This search targets a lattice parameter c of 8.370 Å (within 0.010 Å) for AlIn3As3P (Pm) by varying the pressure. All runs use PBE in VASP. Only the settings 0, 1.5, 3, 4.5 and 6 GPa could be computed, so the answer has to be chosen from among them.

I start at 0 GPa and obtain 8.500 Å. At this point my result was too high. It is known that pressure usually shortens the lattice parameters, so the next setting I chose was 3 GPa, and it yielded 8.367 Å.

The result agrees with 8.370 Å within the tolerance, which concluded the search. In total I made two runs. An interpolation between the runs places exactly 8.370 Å near 2.93 GPa.